Target: a minimum direct gap of 1.61 eV for Al2GaIn3Se6 (single layer), with a tolerance of 0.01 eV. We vary the biaxial strain in its plane and calculate each case with PBEsol in VASP. The available runs are at 0, +0.75, +1.5 and +2.25 % only.

The first run, at +0.75 %, gives 1.72 eV. That is too high. One run does not tell us which way to go, so we try 0 % next and get 1.74 eV.

That made it worse. Going the other way, to +2.25 %, gives 1.61 eV. The result matches 1.61 eV within the tolerance, which ends the search after three runs.